**Crystals of space group R-3m that contain sulfur screened for a target elastic constant C13**

From a set of 11 crystals of space group R-3m that contain sulfur, a crystal with an elastic constant C13 of 59.38 GPa (tolerance 1.00 GPa) is sought. The calculations are carried out with PBEsol in VASP, for one candidate at a time.

The formation energy of each candidate is known from earlier calculations and is listed below.

| candidate | formation energy (eV/atom) |
|---|---|
| NaLaS2 | -1.8599 |
| NaScS2 | -1.7846 |
| Pb2TeS | -0.4442 |
| Zn2SeS | -0.4648 |
| K4SeS | -1.0772 |
| RbYS2 | -1.9107 |
| GaAuS2 | -0.4055 |
| LuAgS2 | -1.2682 |
| NaYS2 | -1.8924 |
| Ti2Ni3S2 | -0.5285 |
| GaCuS2 | -0.3886 |

Earlier results for crystals of space group R-3m that contain sulfur show that those with a higher formation energy mostly have a higher elastic constant C13. This trend guides the choice of the next candidate.

1. Calculated first, Ti2Ni3S2 gives an elastic constant C13 of 111.81 GPa.
2. Too high, so NaScS2 is tried next, with a lower formation energy of -1.7846 eV/atom. Its result is 29.39 GPa.
3. Linear estimation from the two latest results points to a formation energy near -1.3275 eV/atom. The remaining candidate closest to this is LuAgS2 (-1.2682 eV/atom), for which the result is 59.99 GPa.

This lies within the tolerance around the target of 59.38 GPa, so this crystal is the one sought. The search required three runs.